## TaAgN2 (R-3m): adjusting biaxial strain in the (0001) plane to reach a prescribed volume per atom

This search seeks the biaxial strain in the (0001) plane for which TaAgN2 (R-3m) has a volume per atom of 13.866 Å³, with a tolerance of 0.030 Å³. Each run is a PBE calculation performed in VASP 6.6.1. Calculations are available only at the following settings: -1, 0, +1 and +2 %.

Starting at 0 %, one obtains 13.668 Å³.

So far the value is too low. It is known that stretching a crystal usually gives it more volume. The search therefore moves to +1 %, and the result is 13.876 Å³.

The target of 13.866 Å³ is thereby met within the tolerance, and the search stops here.